Adjusting biaxial strain in the (0001) plane to reach a target density for AlBiO3 (R3c)

Using ABINIT 10.8.3 with PBEsol, we determined which biaxial strain in the (0001) plane brings the density of AlBiO3 (R3c) to 8.48 g/cm³, allowing a deviation of 0.03 g/cm³. Runs are available at -2, -1, 0, +1 and +2 % and at no other settings.

A calculation at 0 % gives a value of 8.60 g/cm³. Because stretching a crystal usually lowers its density, a result that is too high points towards +2 %. The calculation at that setting gives 8.33 g/cm³.

The last two values, joined by a straight line, point to about +0.9 %. Since +1 % is the closest available setting, it was used next and gives 8.46 g/cm³. As this falls within the tolerance, the search stops, having taken three runs in total.

All runs described above are summarised below, in the order in which they were performed.

| strain (%) | density (g/cm³) |
|---|---|
| 0 | 8.60 |
| 2 | 8.33 |
| 1 | 8.46 |